The pressure at which ScZnAlC2 (P-4m2) reaches a target lattice parameter a

The aim of this experiment is to find the pressure at which ScZnAlC2 (P-4m2) has a lattice parameter a of 3.669 Å, with a tolerance of 0.003 Å. The runs use PET-OMat-S in UPET. Calculations are available only at the following settings: 0, 1.5, 3, 4.5 and 6 GPa.

The first run, at 4.5 GPa, gives 3.654 Å. The value so far is too low. Since pressure usually shortens the lattice parameters, the next run moves to 1.5 GPa, which gives 3.681 Å. A linear estimate from the last two points puts the target near 2.8 GPa, so the run is made at 3 GPa, the closest setting available, and gives 3.667 Å. That is within the tolerance, and no further run is needed.